Picking a crystal by longitudinal speed of sound from crystals of space group Pm-3n

Target: a longitudinal speed of sound of 5.048 km/s (tolerance 0.080 km/s) among 9 crystals of space group Pm-3n. I run PET-OMat-S in UPET on one candidate after another.

Earlier calculations give the following mean nearest-neighbour distance for the candidates:

| candidate | mean nearest-neighbour distance (Å) |
|---|---|
| AgMo3 | 2.596 |
| Mn3Ge | 2.339 |
| Hf3Ge | 2.799 |
| TiMo3 | 2.596 |
| Nb3Ir | 2.664 |
| Ta3Ga | 2.676 |
| Ti3Cu | 2.570 |
| NbGe3 | 2.659 |
| CoMo3 | 2.510 |

For crystals of space group Pm-3n, earlier results suggest that the longitudinal speed of sound is mostly lower where the mean nearest-neighbour distance is larger. I pick candidates on that basis.

For Ti3Cu, the first candidate, the longitudinal speed of sound is 5.964 km/s.

That is above the target. I move to a larger mean nearest-neighbour distance and take Ta3Ga (2.676 Å), which gives 4.028 km/s.

That is below the target. I move to a smaller mean nearest-neighbour distance and take AgMo3 (2.596 Å), which gives 5.084 km/s.

This is the crystal I was looking for, and the search ends after three runs.